To find the biaxial strain in the (0001) plane that brings the density of Ca4Cu2PbBi (R-3m) to 5.537 g/cm³ (within 0.007 g/cm³), I ran a series of PBE calculations with CP2K. You can't pick an arbitrary value here. Runs are possible only at -2.25, -1.5, -0.75 and 0 %.

A first calculation at 0 % comes out at 5.448 g/cm³. At this point the result is too low. The physics helps here: stretching a crystal usually lowers its density. So −0.75 % is the sensible next step, and it returns 5.471 g/cm³. A linear estimate from the last two runs says about −2.90 %. So the next run is at −2.25 %, the nearest available, giving 5.552 g/cm³. The results at −2.25 % and −0.75 % fall on either side of the target. A run at −1.5 %, between the two, gives 5.518 g/cm³. No setting hits the target. The neighbouring settings −2.25 % and −1.5 % give results on either side of 5.537 g/cm³, but neither is within the tolerance. The closer one is −2.25 %, with 5.552 g/cm³. A straight line between the two results reaches 5.537 g/cm³ at about −1.92 %.